Our aim is to find the biaxial strain in the (0001) plane at which ZnS (wurtzite) has a band gap of 3.486 eV, within 0.020 eV. To this end we carry out a series of HSE06 calculations in VASP 6.6.1. The crystal structures used here had been relaxed beforehand with PBEsol. The calculations, however, can be carried out only at 0, +1, +2 and +3 %, so any answer has to come from among these settings.

The search opens with a run at 0 %, which gives 3.560 eV. A value that is too high at an end of the range tells us which way to go, since settings exist on one side only. The next step is +1 %, and this run gives 3.538 eV. By a linear estimate from the last two runs, the target should lie at about +3.4 %. The run at +3 %, the nearest setting available, gives 3.324 eV. With the target enclosed by the runs at +1 % and +3 %, we choose +2 %, which lies between them, and the calculation gives 3.432 eV. Between the neighbouring settings +1 % and +2 % the result passes through the target of 3.486 eV, but neither of them lands within the tolerance. The best we can offer is +1 %, at 3.538 eV. A straight line through the two results suggests that the target corresponds to roughly +1.5 %.